Identification of a crystal with a specified maximum zone-centre phonon frequency without LO shift among crystals that contain copper

The aim is to identify which of 13 crystals that contain copper has a maximum zone-centre phonon frequency without LO shift of 633.0 cm⁻¹ within 10.0 cm⁻¹. Candidates are calculated one after another with PW91 in SIESTA.

For each candidate, the volume per atom obtained in earlier calculations is shown below.

| candidate | structure | volume per atom (Å³) |
|---|---|---|
| Na3CuBr4 | P-43m | 31.55 |
| CuSbF4 | Cmmm | 15.15 |
| NiCu3 | Cu3Au type | 11.51 |
| Cu3Pt | Cu3Au type | 12.94 |
| Li2CuO2 | Immm | 10.22 |
| CuAg5Sn2 | Pmm2 | 18.82 |
| TiAl2Cu | P4/mmm | 14.80 |
| ZrCu | CsCl type | 17.27 |
| CuPd | CsCl type | 13.70 |
| CoCu | WC type | 11.42 |
| AlCu | R-3m | 13.67 |
| Na3CuI4 | P-43m | 39.40 |
| ZnCu | CsCl type | 12.60 |

Earlier results for crystals that contain copper show that those with a larger volume per atom mostly have a lower maximum zone-centre phonon frequency without LO shift. This is used to guide the choice of candidates.

1. The search starts with Na3CuBr4, which gives 173.6 cm⁻¹.
2. A smaller volume per atom is sought in the next candidate because the last result lies below the target. This leads to Li2CuO2, with 10.22 Å³, which gives 627.8 cm⁻¹.

This crystal is therefore accepted as the one looked for, and the search is concluded.